This entry searches for the biaxial strain in the (0001) plane at which Fe2CoNi2 (R-3m) has a density of 9.038 g/cm³, within 0.020 g/cm³. All runs use PBEsol in VASP. Runs are available only at -1.5, -0.75, 0, +0.75 and +1.5 %.

The search starts at 0 %. The result is 8.928 g/cm³. Current value: too low. It is known that stretching a crystal usually lowers its density. That points to −0.75 %, which gives 9.028 g/cm³. This is within the tolerance. The search ends.